Using PBEsol in VASP 6.6.1, we look for the biaxial strain in the (0001) plane that gives NbMnAs2 (P-3m1) an in-plane stress of −3.0 GPa, within 0.2 GPa. Calculations are available only at the following settings: -2, -1, +1 and +2 %.

A first calculation at +1 % yields 1.2 GPa.

It helps here to recall that more stretching needs more tensile stress. The value obtained so far is too high, so the next run uses −2 %, on the side this indicates, and yields −2.9 GPa.

That is within the tolerance, and the search stops here.